Adjusting the pressure to reach a set lattice parameter c in Zn3AsP (Cmme)

Using PET-OMAD-S in UPET 0.3.1, we determined the pressure required for the lattice parameter c of Zn3AsP (Cmme) to equal 5.659 Å within 0.010 Å. Runs are available at 0, 4, 8 and 16 GPa and at no other settings.

The first run was performed at 8 GPa and gave 5.584 Å.

The value obtained so far was too low. Since pressure usually shortens the lattice parameters, the next run used 0 GPa, which gave 5.752 Å.

A straight line through the last two points reaches the target at about 4.4 GPa. The nearest available setting is 4 GPa, which gave 5.663 Å.

With this value inside the tolerance, the search was concluded.